How a crystal with a target effective electron mass is picked out from crystals that contain germanium

Among 13 crystals that contain germanium, the one with an effective electron mass of 0.63 mₑ is to be found, to within 0.02 mₑ. The candidates are calculated one at a time in Quantum ESPRESSO with rev-vdW-DF2.

Earlier calculations have provided the minimum direct gap of all candidates. They are collected in the following table.

```
candidate	structure	minimum direct gap (eV)
MgGeO2	Cmc2_1	2.4
Ge2Bi2Te5	P-3m1	0.6
Ge7SnSe8	Cm	0.9
Ge2NF	Aem2	0.7
Ge3TeSeS	P3m1	0.6
Ge5Sn3Se5S3	Pm	0.8
Ge3I4Br2	P-3m1	1.2
Ge3SnCl8	P-6m2	2.2
GeSnS2	Pma2	0.7
Ge4TeSe3	P4mm	0.5
CdGe2I6	P-3m1	2.1
Y2Ge2Te5	P-3m1	0.9
GeSnTeSe	P2_1/m	0.5
```

Among crystals that contain germanium, a larger minimum direct gap has mostly been found together with a larger effective electron mass in earlier results. The search is guided by this rule.

1. To begin with, the effective electron mass of Ge4TeSe3 is calculated. It is 0.20 mₑ.
2. The value is too low. The next candidate is therefore Ge7SnSe8, whose minimum direct gap of 0.9 eV is larger, and 0.23 mₑ is found for it.
3. This result is too low, so a crystal with a larger minimum direct gap is chosen next: CdGe2I6, whose minimum direct gap is 2.1 eV. It gives 0.64 mₑ.

Since the result is close enough to the target, 0.63 mₑ, this crystal is taken as the answer.